### Change in volume per atom of MgZn3S4 (Pm-3m) as a function of pressure, and where it meets the target

At what pressure does the change in volume per atom of MgZn3S4 (Pm-3m) come to -8.6 %, within 0.3 %? The runs below, done with PBEsol in VASP, answer this. I should say that runs are possible at 2.5, 5, 7.5 and 10 GPa and at nothing in between.

The first run was at 7.5 GPa, with a result of -6.7 %.

That is too high, and from one run alone it isn't clear which way to go, so the second run was at 10 GPa. It gave -8.4 %.

This result is close enough to -8.6 %, so no further runs are needed. The search took two runs in total.